Finding the share of Ag replaced by Co that gives Ag (fcc) a target net spin moment per atom

Which share of Ag replaced by Co brings the net spin moment per atom of Ag (fcc) to 0.69 μB, within 0.09 μB? Calculations with r2SCAN+rVV10 in VASP can answer this. The geometries used here come from an earlier relaxation with PBEsol. It should be said that the calculations are restricted to 25, 50, 75 and 100 %.

At 50 %, the calculation gives 0.93 μB. The value is above the target. Since one point does not indicate the direction, I tried 75 % next, which gave 1.41 μB. The last step went the wrong way, so the next run was at 25 %, on the other side. It gave 0.48 μB. The target of 0.69 μB falls between the results obtained at the neighbouring settings 25 % and 50 %. Neither is within the tolerance, so no setting is found. The closest result is the one for 25 %, namely 0.48 μB. A linear estimate between the two points gives about 37 %.